Which of 12 crystals of space group Pmn2_1 has a minimum direct gap of 1.700 eV, within 0.100 eV? We calculate minimum direct gap for one candidate at a time, at the HSE06@PBE level with GPAW 26.7.0. The structures used here come from relaxations with PBE.

The mean atomic mass of each candidate is already known and listed below.

<table>
<tr><th>candidate</th><th>mean atomic mass (u)</th></tr>
<tr><td>GeSnO4</td><td>42.6</td></tr>
<tr><td>HfMoO5</td><td>50.6</td></tr>
<tr><td>RuTeSe</td><td>102.5</td></tr>
<tr><td>SnSiO4</td><td>35.1</td></tr>
<tr><td>LiAgF2</td><td>38.2</td></tr>
<tr><td>OsAsP</td><td>98.7</td></tr>
<tr><td>Cs2InAuBr6</td><td>105.7</td></tr>
<tr><td>LiAgCl2</td><td>46.4</td></tr>
<tr><td>GaHO2</td><td>25.7</td></tr>
<tr><td>TaNbO5</td><td>50.6</td></tr>
<tr><td>HfSnO4</td><td>60.2</td></tr>
<tr><td>AlHO2</td><td>15.0</td></tr>
</table>

Within crystals of space group Pmn2_1, previous results link a higher mean atomic mass mostly to a smaller minimum direct gap. The next candidate is chosen with this in mind.

We begin with GeSnO4, obtaining 2.366 eV.

Since the value is too high, TaNbO5 is tried next, having a higher mean atomic mass of 50.6 u. It yields 4.799 eV.

Against expectation, TaNbO5 moves the result away from the target, so more than mean atomic mass is at work. The search proceeds. A higher mean atomic mass is needed, and Cs2InAuBr6 (105.7 u) is calculated next, returning 1.489 eV.

The linear estimate for mean atomic mass is about 102.2 u. Of the remaining candidates, RuTeSe (102.5 u) is nearest and returns 1.513 eV.

Since the value is too low, OsAsP is tried next, having a lower mean atomic mass of 98.7 u. It yields 1.714 eV.

Matching the target of 1.700 eV, this crystal is the one sought, found after five runs.